A search over crystals that contain silicon for a given Young's modulus

Calculations with SevenNet-0 in SevenNet are used to identify which of 13 crystals that contain silicon has a Young's modulus of 50.5 GPa, to within 8.0 GPa. They are done one candidate at a time.

The following table gives the mean nearest-neighbour distance of the candidates, as obtained in earlier calculations.

| candidate | structure | mean nearest-neighbour distance (Å) |
|---|---|---|
| MgZnSi4O10 | Amm2 | 1.75 |
| Mn2SiGe | P2_1 | 2.34 |
| Zr4Pt3RuSi4 | Pm | 2.58 |
| Al2In2SiO8 | C2/m | 1.88 |
| ZnSiSb2 | P3m1 | 2.60 |
| Sc2TiSiO7 | Cm | 1.79 |
| LaLuSi2O7 | C2 | 1.76 |
| Pt2SiGe | Pmn2_1 | 2.46 |
| Ni3PtSi3Ge | Pm | 2.35 |
| MoSiGe | Cmcm | 2.62 |
| HfRu2Si2 | I4/mmm | 2.49 |
| ZrSiGeSnO8 | Pm | 1.92 |
| HfSiSn2O8 | Pmmm | 1.97 |

The choice is guided by earlier results for crystals that contain silicon, which show that those with a larger mean nearest-neighbour distance mostly have a lower Young's modulus.

For MgZnSi4O10, taken first, the result is 196.0 GPa. Since the value lies above the target, HfRu2Si2 follows, with its larger mean nearest-neighbour distance of 2.49 Å. It yields 43.3 GPa. The result for HfRu2Si2, 43.3 GPa, is close enough to the target, and the search is complete.